A band gap of 1.816 eV, within 0.010 eV, was sought for Yb2SO (P4/mmm) by varying the biaxial strain in the (001) plane. All runs were performed with PBEsol in VASP. Runs are restricted to the settings -2, -1, 0, +1 and +2 %.

The search was begun at 0 %, where 1.899 eV was obtained. As the value was too high and the direction of change was not yet known, a second run was made at -2 %. It gave 1.714 eV. By a linear estimate, the target is reached at about -0.9 %. The run at the nearest setting, -1 %, yielded 1.814 eV. The target of 1.816 eV was thus met within the tolerance, and no further runs were made.